## Finding a given density of states near the Fermi level among crystals of space group P4/mmm that contain nitrogen

The target is a density of states near the Fermi level of 0.25 states/eV per atom, within 0.01 states/eV per atom. The candidates are 17 crystals of space group P4/mmm that contain nitrogen. They are calculated one after the other with PBE in SIESTA 5.4.2. Earlier calculations give the mean nearest-neighbour distance for each candidate. The values are listed below.

```
candidate  mean nearest-neighbour distance (Å)
HfNbN2                                   2.244
HfTiCN                                   2.211
NbCrN2                                   2.138
TaVCN                                    2.146
Zr2CN                                    2.329
ZrCrN2                                   2.207
HfTiN2                                   2.208
TaCrN2                                   2.134
ZrNbN2                                   2.256
TiWN2                                    2.152
Cr2FeRuN                                 2.037
ZrTiN2                                   2.224
TaRuCN                                   2.175
TiNbCN                                   2.190
TiMoN2                                   2.148
TaNbCN                                   2.224
TiTaN2                                   2.166
```

We rely on a trend seen in crystals of space group P4/mmm that contain nitrogen. There, the density of states near the Fermi level is mostly lower when the mean nearest-neighbour distance is larger. The trend applies only to crystals of space group P4/mmm that contain nitrogen.

For the first candidate, TaRuCN, the density of states near the Fermi level is 0.68 states/eV per atom.

The result is above the target, so we pick a crystal with a larger mean nearest-neighbour distance. This is Zr2CN, with 2.329 Å. It yields 0.25 states/eV per atom.

This crystal is the one we were looking for. The search ends after two runs.